**Biaxial strain in the (001) plane as a handle on the density of Ba2I2O (Ibam)**

We look for the biaxial strain in the (001) plane that gives Ba2I2O (Ibam) a density of 5.064 g/cm³, within 0.010 g/cm³, using PET-MAD-S 1.6 calculations in UPET. You may choose from -2.25, -1.5, -0.75 and 0 %, and no other settings are possible.

A first calculation at 0 % yields 4.977 g/cm³. So far the result is too low, and it is known that stretching a crystal usually lowers its density. The search therefore continues with -0.75 % and obtains 5.037 g/cm³. Continuing in the same direction, a run at -2.25 % yields 5.155 g/cm³. Since the results at -2.25 % and -0.75 % lie on either side of the target, -1.5 % is tried next and gives 5.095 g/cm³. Between the neighbouring settings -1.5 % and -0.75 %, the results bracket 5.064 g/cm³, yet both miss the tolerance. Of the two, -0.75 % comes closest with 5.037 g/cm³. Interpolating linearly, the target would be reached near -1.10 %.